Calculations with PBE in VASP 6.6.1 are made for one candidate after another, to find which of 12 crystals of two elements has a density of 4.06 g/cm³ within 0.30 g/cm³. The following table lists the mean atomic mass of each candidate, which is already known.

<table>
<tr><th>candidate</th><th>mean atomic mass (u)</th></tr>
<tr><td>SnPb (zinc blende)</td><td>162.95</td></tr>
<tr><td>Ti3Al5 (Pmmm)</td><td>34.81</td></tr>
<tr><td>Al2Cu (P4/mmm)</td><td>39.17</td></tr>
<tr><td>Al3Cu (Cmmm)</td><td>36.12</td></tr>
<tr><td>SiC (Pmma)</td><td>20.05</td></tr>
<tr><td>Co3S4 (Fd-3m)</td><td>43.58</td></tr>
<tr><td>MgAl (CsCl type)</td><td>25.64</td></tr>
<tr><td>Tl3Au (Pm-3n)</td><td>202.53</td></tr>
<tr><td>TaSi2 (P6_422)</td><td>79.04</td></tr>
<tr><td>FeP (Pnma)</td><td>43.41</td></tr>
<tr><td>InP (wurtzite)</td><td>72.90</td></tr>
<tr><td>FeBi (Cmcm)</td><td>132.41</td></tr>
</table>

For crystals of two elements, previous results indicate that the density is mostly higher where the mean atomic mass is higher. Candidates are chosen accordingly. The first candidate is Ti3Al5, whose density comes out as 3.60 g/cm³. The result falls short of the target, so the search turns to a higher mean atomic mass. With Co3S4, whose mean atomic mass is 43.58 u, the value is 5.06 g/cm³. Since the result is too high, Al3Cu is chosen next for its lower mean atomic mass of 36.12 u. The result is 3.96 g/cm³. The crystal therefore meets the requirement, and the search stops after three runs.